Films with (100) faces that contain oxygen: screening for a given electron affinity

Among 9 films with (100) faces that contain oxygen, I wanted one with an electron affinity of 2.84 eV, to within 0.10 eV. The electron affinity was calculated with PBE in GPAW 26.7.0 for one candidate at a time.

The table below gives the band gap of each candidate, taken from earlier calculations.

| candidate | crystal structure | film | band gap (eV) |
|---|---|---|---|
| TeO3(100) | Pnma | 7.9 Å | 0.7 |
| AlIn2Cu3O6(100) | C2/m | 21.4 Å | 0.2 |
| Sr2ZrTiO6(100) | I4/m | 8.5 Å | 2.9 |
| CaZrO3(100) | Pnma | 11.6 Å | 3.9 |
| CdSnO3(100) | C2/m | 5.8 Å | 1.0 |
| ZrO2(100) | I4_1/amd | 10.1 Å | 3.7 |
| SnSiO4(100) | P2_1 | 4.6 Å | 2.8 |
| CO2(100) | P4_12_12 | 8.2 Å | 5.1 |
| Sr2ZrSnO6(100) | I4/m | 11.6 Å | 2.7 |

The choice follows a trend seen earlier among films with (100) faces that contain oxygen, where a larger band gap mostly goes with a smaller electron affinity. I started with CaZrO3(100), which gives 2.18 eV. Too low. I moved to ZrO2(100), whose band gap is smaller at 3.7 eV, and got 2.79 eV. This is the crystal I was looking for, so the search ends here.